The question here is which of 13 crystals of two elements has a mean nearest-neighbour distance of 2.090 Å, within 0.030 Å. The mean nearest-neighbour distance is calculated with r2SCAN+rVV10 in VASP 6.6.1, one candidate at a time. Before the search, we already know the mean atomic mass of each candidate, as listed below.

```
candidate,mean atomic mass (u)
BN (P-6m2),12.4
BiO2 (I4_1/amd),80.3
Zn3Sb (Cu3Au type),79.5
TiSe2 (R3m),68.6
SnO (Pmn2_1),67.4
ScRh3 (Cu3Au type),88.4
NbW (Cmmm),138.4
BaGe2 (CdI2 type),94.2
HfO2 (rutile),70.2
MnSe (rock salt),67.0
CuI (P4/nmm),95.2
CrSe2 (Fd-3m),70.0
SnI2 (Pnma),124.2
```

We rely on a trend seen in earlier results for crystals of two elements. Those with a higher mean atomic mass mostly have a larger mean nearest-neighbour distance.

Starting with BiO2, we obtain 2.216 Å. The result lies above the target, so the search moves to a lower mean atomic mass. HfO2, at 70.2 u, gives 2.073 Å. This crystal is the one the search was for. It took two runs to find it.